### Selection from crystals that contain lutetium on the basis of band gap

The aim was to find which of 16 crystals that contain lutetium has a band gap of 4.889 eV to within 0.300 eV. Candidates were calculated one after another with GPAW at the HSE06@PBE level. All calculations were performed on geometries previously relaxed with PBEsol.

The following table gives the known mean atomic mass for each candidate.

```
candidate   structure  mean atomic mass (u)
Lu3InN4          C2/m                 86.97
LuNbO4          P-4m2                 55.31
LuF3            P-3m1                 57.99
La2LuAlO6          Pm                 57.58
LaLuAl2O6       I-42m                 46.38
KLuS2            R-3m                 69.55
NaLiLu2O4       I-4m2                 55.48
LuTlTe2        I4/mcm                158.64
LaLuMgSe4        I4mm                 93.44
LuAgS2       I4_1/amd                 86.74
LuZnAgP2         P3m1                 82.03
LuTa2AlO8        Immm                 57.65
Lu2AlGaS5O         Cm                 62.29
LuNbO4       I4_1/amd                 55.31
LuF3        ReO3 type                 57.99
Lu2MgS4        spinel                 71.78
```

The choice of the next candidate was based on earlier results for crystals that contain lutetium, according to which a higher mean atomic mass is mostly accompanied by a smaller band gap.

1. The search was started with KLuS2, giving 3.321 eV.
2. This result is too low, so a crystal with a lower mean atomic mass was chosen next: LuNbO4 (I4_1/amd), whose mean atomic mass is 55.31 u. It gave 6.061 eV.
3. According to a linear estimate, the target corresponded to a mean atomic mass of about 61.40 u. The next candidate was Lu2AlGaS5O (62.29 u), which gave 2.011 eV.
4. Fitting a straight line to the last two results pointed to a mean atomic mass of about 57.33 u. Next was La2LuAlO6, with 57.58 u, the nearest available. Result: 5.001 eV.

This crystal is therefore the one that was sought, and the search was ended.